The task is to pick from 10 crystals of space group I-4m2 the one whose effective hole mass comes within 0.05 mₑ of 0.87 mₑ. Calculations with PBEsol in the unnamed code are run for one candidate at a time.

For each candidate, the minimum direct gap has been calculated before, and we gather these values in the table below.

```
candidate   minimum direct gap (eV)
ZrHfSi2Se8                    0.913
Ga2InP3                       1.140
HfTiSi2S8                     1.134
Al2CuAsSe2                    0.676
LuScNb2O8                     3.587
Al2CuAsTe2                    0.826
Mg5TeSe4                      1.980
Al2CuAsS2                     0.866
SiGeSn2O8                     1.653
La3Si2N3O4                    1.775
```

Among crystals of space group I-4m2, earlier results show that a larger minimum direct gap mostly goes with a larger effective hole mass. This trend helps us decide which candidate to try next.

The first candidate is HfTiSi2S8, and its effective hole mass comes out as 0.96 mₑ.

The value lies above the target, so the next candidate should have a smaller minimum direct gap. We take ZrHfSi2Se8, with 0.913 eV, and obtain 0.84 mₑ.

This crystal is therefore the one we were looking for.